This search sought the share of Rb replaced by Cs giving RbBr (rock salt) a density of 3.61 g/cm³, within 0.02 g/cm³. All runs used PBEsol with Quantum ESPRESSO. Runs were possible only at 0, 25, 50, 75 and 100 %.

The first run, at 75 %, gave 3.70 g/cm³.

Too high, but one point did not fix the direction. A second run at 25 % gave 3.51 g/cm³.

A linear estimate from the last two runs put the target near 51 %. The run at 50 %, the closest setting available, gave 3.60 g/cm³.

This was close enough to 3.61 g/cm³ to end the search. In total it took three runs.